The goal here is to find the strain along [010] under uniaxial stress at which TiGe2 (Fddd) has a volume per atom of 16.23 Å³, within 0.04 Å³. We answer this with r2SCAN, using VASP. You may choose only among -3, -1.5, 0, +1.5 and +3 %, since no other settings can be run.

A first calculation at +1.5 % yields 16.03 Å³. To correct a value that is too low, we use the fact that stretching a crystal usually gives it more volume. This leads to +3 %, and the run gives 16.23 Å³. Since this is close enough to 16.23 Å³, the search is complete.